## Tuning the volume per atom of Ga2CdTe4 (I-4) by strain along [001] under uniaxial stress

The task in this entry is to find the strain along [001] under uniaxial stress at which the volume per atom of Ga2CdTe4 (I-4) comes to 33.626 Å³, with a tolerance of 0.010 Å³. I use PBE in GPAW. Calculations can be done at -1.5, -0.75, 0, +0.75 and +1.5 % and at no other settings.

The first run, at 0 %, gives 33.505 Å³.

The value so far is too low. Since stretching a crystal usually gives it more volume, I move to +0.75 %, which gives 33.568 Å³.

A straight line through the last two runs reaches the target at about +1.44 %. The nearest setting available is +1.5 %, which gives 33.631 Å³.

The result falls inside the tolerance, and I stop the search at this point.